Task: among 11 crystals of space group I4/mmm, find one with a maximum zone-centre phonon frequency without LO shift of 204.8 cm⁻¹, within 20.0 cm⁻¹. Method: PET-OMat-S. Program: UPET 0.3.1. One candidate per run.

Known values of mean nearest-neighbour distance from earlier calculations are given in the table for each candidate.

```json
[
  {"candidate": "ScAu2", "mean nearest-neighbour distance (Å)": 2.886},
  {"candidate": "ZrHf2TiN4", "mean nearest-neighbour distance (Å)": 2.226},
  {"candidate": "VCu8", "mean nearest-neighbour distance (Å)": 2.560},
  {"candidate": "HfTi6N7", "mean nearest-neighbour distance (Å)": 2.106},
  {"candidate": "AgPdSn", "mean nearest-neighbour distance (Å)": 2.787},
  {"candidate": "Ta2WC3", "mean nearest-neighbour distance (Å)": 2.201},
  {"candidate": "InCo2Ni", "mean nearest-neighbour distance (Å)": 2.622},
  {"candidate": "MnFe2Pt5", "mean nearest-neighbour distance (Å)": 2.737},
  {"candidate": "TaNb2W5", "mean nearest-neighbour distance (Å)": 2.797},
  {"candidate": "SrC2", "mean nearest-neighbour distance (Å)": 1.766},
  {"candidate": "LaSi2", "mean nearest-neighbour distance (Å)": 2.484}
]
```

Earlier data on crystals of space group I4/mmm: mean nearest-neighbour distance and maximum zone-centre phonon frequency without LO shift mostly move in opposite directions. So a larger mean nearest-neighbour distance points to a lower maximum zone-centre phonon frequency without LO shift. This guides the selection. The search starts with SrC2. Result: 1851.1 cm⁻¹. Too high. So the next candidate has a larger mean nearest-neighbour distance. This is ScAu2, at 2.886 Å. Result: 206.8 cm⁻¹. This crystal is the one sought. The search ends.